The goal here is to find the biaxial strain in the (0001) plane at which MoSiSn (P3_212) has a maximum zone-centre phonon frequency without LO shift of 355.0 cm⁻¹, within 0.6 cm⁻¹. We answer this with r2SCAN+D3(BJ), using the unnamed plane-wave code. The set of allowed settings is limited to -3, -2, -1 and 0 %.

The search begins with a run at -1 %, which gives 344.9 cm⁻¹.
We are below the target, but one run cannot tell us the direction. A second run at 0 % gives 342.1 cm⁻¹.
The value moved in the wrong direction, so we try -2 %, on the opposite side. It gives 349.0 cm⁻¹.
A linear estimate from the last two runs puts the target near -3.7 %. The nearest setting we can use is -3 %. It gives 354.9 cm⁻¹.
Since this is close enough to 355.0 cm⁻¹, the search is complete.